Calculations with MACE-MPA-0 in MACE determine the biaxial strain in the (001) plane at which the volume per atom of BaSrFeBiO6 (F-43m) comes to 14.55 Å³, within 0.03 Å³. Runs can be performed at 0, +1.2, +2.4 and +3.6 % and at no other setting.

The first run, at 0 %, gives 14.32 Å³.

With the value too low and given that stretching a crystal usually gives it more volume, the next run uses +1.2 %. It gives 14.53 Å³. The result is within the tolerance, so the search stops here, after two runs.